Finding the biaxial strain in the (0001) plane that gives GaIn3O6 (R3) the band gap we want

We want the biaxial strain in the (0001) plane at which the band gap of GaIn3O6 (R3) reaches 0.869 eV, within 0.020 eV, and we find it with PBE calculations in VASP 6.6.1. We can only run calculations at -1.2, 0, +1.2 and +2.4 %, so those are the settings we have to work with.

We start at 0 % and get 1.158 eV.

We need a lower value but can't tell the direction from one run, so we check +2.4 %. It gives 0.867 eV.

That falls inside the tolerance around the target, and we are done after two runs.

An interpolation between the runs gives about +2.38 % for exactly 0.869 eV.